**Screening crystals of space group Pmmn that contain oxygen for a wanted lattice parameter a**

We want to find, among 10 crystals of space group Pmmn that contain oxygen, one with a lattice parameter a of 3.1645 Å (within 0.0200 Å). Each candidate is calculated in turn using rev-vdW-DF2 in VASP 6.6.1. The table below lists the mean atomic mass of each candidate, which is known in advance.

| candidate | mean atomic mass (u) |
|---|---|
| FeClO | 35.8 |
| Sb2O3 | 58.3 |
| TiClO | 33.1 |
| WTeO6 | 50.9 |
| TiBrO | 47.9 |
| AlClO | 26.1 |
| CrClO | 34.5 |
| Sn2PbO3 | 82.1 |
| VClO | 34.1 |
| CrBrO | 49.3 |

Earlier results for crystals of space group Pmmn that contain oxygen suggest that a higher mean atomic mass usually goes with a larger lattice parameter a, and we use that to guide the choice.

Starting with TiClO, the calculated lattice parameter a is 3.2381 Å. Too high, so the next choice is AlClO, whose mean atomic mass is lower at 26.1 u. The result is 3.1600 Å. That is within tolerance, so this crystal is the answer to the search.